This search looked for a crystal among 13 crystals that contain zinc with an effective electron mass of 0.522 mₑ, within 0.010 mₑ. The effective electron mass was computed one candidate at a time, with LDA in CP2K. The crystal structures used here had been relaxed beforehand with PBEsol.

The table below lists the band gap of each candidate, taken from earlier calculations.

```
candidate	band gap (eV)
Mg3Zn5O8 (Cm)	1.387
Zn2AlGa2InO8 (Pm)	1.424
Sc2Zn2GaInO8 (Cm)	1.709
ZnCd3SeS3 (Ima2)	0.738
Sc2ZnO4 (spinel)	2.943
ZnSiN2 (P3m1)	1.042
Zn3SeS2 (P31m)	1.590
Mg4Zn3O7 (R-3m)	2.643
ScZnInO4 (R3m)	1.743
ZnIn2S4 (spinel)	1.056
Zn3Cd2SeS4 (R3m)	1.042
Mg2Zn3SeS4 (R3m)	1.508
ZnSiO3 (Ibam)	3.488
```

The choice was guided by earlier results for crystals that contain zinc, in which a larger band gap was mostly found together with a larger effective electron mass.

First, ScZnInO4 was calculated, giving an effective electron mass of 0.258 mₑ.

To bring the value up, a candidate with a larger band gap was needed. The choice was ZnSiO3, at 3.488 eV, and its result was 0.518 mₑ.

This was the crystal that was being looked for, so the search ended.